The question here is which of 11 crystals that contain indium has a band gap of 0.741 eV, within 0.020 eV. We calculate the band gap for one candidate at a time with PBE+D3 in GPAW. These calculations start from structures that had already been relaxed with PBE+D3(BJ).

Here are the candidates with their known mean atomic mass:

```
candidate      structure  mean atomic mass (u)
In4Se3S             P3m1                 91.03
InS                  R3m                 73.44
InBi2SbTe6            Pm                142.01
GaIn3Se2S2          P3m1                 79.53
In2Te5            Cmc2_1                123.95
InTe                 R3m                121.21
InSe                 R3m                 96.90
Ga2In2Se3S          P3m1                 79.76
Ga4In4Se5S3         P3m1                 76.83
GaInSe2               Pm                 85.62
Ga6In6Te2Se9S       P31m                 87.72
```

The choice is guided by a trend seen in earlier results for crystals that contain indium: the ones with a higher mean atomic mass mostly have a smaller band gap.

We start with In4Se3S, which gives 0.397 eV.

That is too low. The next candidate, InS, has a lower mean atomic mass (73.44 u) and gives 0.734 eV.

So this crystal matches within the tolerance, and the search stops here.